There are 10 crystals that contain sodium to choose from. We look for one with a density of 4.5 g/cm³, within 0.2 g/cm³, calculating one candidate at a time with r2SCAN in VASP 6.6.1.

The following table gives the known mean atomic mass of each candidate.

```
candidate	structure	mean atomic mass (u)
NaCuO2	P4/mmm	29.6
Na2CaYCuS4	P-42m	40.8
Na2TiMoO6	P4/mmm	28.6
NaPb5	P-42_1m	176.5
NaLaHfSnO6	F-43m	55.5
Na2InH4ClO4	P4/nmm	22.0
NaCaBO3	C2/c	20.3
NaAlSiO4	P6_3	20.3
Na2YS2F	Cmmm	36.3
Na3LuF6	P2_1/c	35.8
```

The choice is guided by a trend seen in earlier results for crystals that contain sodium. In these, the density is mostly higher where the mean atomic mass is higher.

The search starts with NaCaBO3. The result is 2.8 g/cm³. This is too low, so a crystal with a higher mean atomic mass comes next. It is NaLaHfSnO6, with a mean atomic mass of 55.5 u, and it gives 6.9 g/cm³. By a linear estimate from the last two results, the target corresponds to a mean atomic mass near 34.9 u. The closest remaining candidate is Na3LuF6 (35.8 u), which yields 4.4 g/cm³. This meets the target of 4.5 g/cm³ within the tolerance. The crystal sought has been found after three runs.